## Search over thickness of a film with (111) faces for the density of states near the Fermi level of VIr3 (Cu3Au type)

Sought: the thickness of a film with (111) faces that gives VIr3 (Cu3Au type) a density of states near the Fermi level of 1.20 states/eV per atom ± 0.02 states/eV per atom. Method: r2SCAN. Program: the unnamed code. Calculations are available only at 4.4, 6.6, 8.8 and 11 Å.

The search begins at 8.8 Å with a result of 0.91 states/eV per atom. This is too low. The direction of the dependence is not yet known, so a second run is made at 11 Å. It gives 0.76 states/eV per atom.

The value moved away from the target. A run at 4.4 Å, on the opposite side, gives 1.19 states/eV per atom. This meets the target within the tolerance. No further runs were made.